This brief searches 16 crystals of space group Imm2 for one whose density is 6.22 g/cm³, to within 0.10 g/cm³. Each candidate is calculated in turn with PET-OMat-S+D3(BJ), using UPET 0.3.1. The table below lists the mean atomic mass of each candidate, which is already known.

| candidate | mean atomic mass (u) |
|---|---|
| Mg2Hg3Te5 | 129 |
| Ga3AsP2 | 58 |
| AlGa2As2P | 58 |
| B3PN2 | 15 |
| Al2In5As6P | 79 |
| Ga3Sb2P | 81 |
| MgZn2Te2Se | 82 |
| Zn2CdS3 | 57 |
| ZnCd4Se3S2 | 82 |
| Al4GaAs5 | 55 |
| Al2BAs3 | 48 |
| NaNO2 | 17 |
| AlGa4In2P7 | 54 |
| AlB7N8 | 13 |
| Al2GaAs3 | 58 |
| AlGa4In2N7 | 45 |

For crystals of space group Imm2, earlier results suggest that the mean atomic mass and the density tend to rise together. Candidates with a higher mean atomic mass are therefore expected to have a higher density. First in line is NaNO2, with a calculated value of 2.17 g/cm³. The result lies below the target. The next candidate therefore has a higher mean atomic mass: Mg2Hg3Te5, at 129 u, which gives 6.25 g/cm³. The result is close enough to 6.22 g/cm³, so this crystal is the one the search was looking for.